**Screening of crystals of two elements by volume per atom**

We search 13 crystals of two elements for a volume per atom of 13.505 Å³, within 0.800 Å³, calculating one candidate at a time with vdW-DF-C09 in SIESTA. The following table lists the mean atomic mass of each candidate, which is already available.

| candidate | mean atomic mass (u) |
|---|---|
| TiN (rock salt) | 30.94 |
| Ga2O3 (P3_121) | 37.49 |
| Al2Pt (P4/mmm) | 83.01 |
| AlPt (P2_13) | 111.03 |
| CuIr (Cmmm) | 127.88 |
| SnO2 (I4_1/amd) | 50.24 |
| InCu2 (P6_3/mmc) | 80.64 |
| TlCl (rock salt) | 119.91 |
| In2Pd3 (R-3m) | 109.78 |
| TaSe4 (P4/mcc) | 99.37 |
| SnBi (rock salt) | 163.84 |
| TaC (WC type) | 96.48 |
| Al2Cu (I4/mmm) | 39.17 |

The choice is guided by earlier results for crystals of two elements, in which a higher mean atomic mass mostly coincides with a larger volume per atom.

The first candidate is SnBi, with a volume per atom of 31.300 Å³. Being above the target, this calls for a lower mean atomic mass. SnO2, at 50.24 u, gives 14.369 Å³. From a straight line through the two latest results, the target corresponds to a mean atomic mass of roughly 44.44 u. Among the remaining crystals, Al2Cu (39.17 u) is closest. Its result is 14.497 Å³. The result for Al2Cu moved away from the target, against the rule of thumb, so the mean atomic mass is not all that counts. The search continues. Being above the target, this calls for a lower mean atomic mass. TiN, at 30.94 u, gives 9.405 Å³. A straight line through the last two results puts the target at a mean atomic mass of about 37.57 u. Of the remaining candidates, Ga2O3 comes nearest (37.49 u) and gives 12.993 Å³. The target of 13.505 Å³ is met by Ga2O3, with 12.993 Å³. The search took five runs.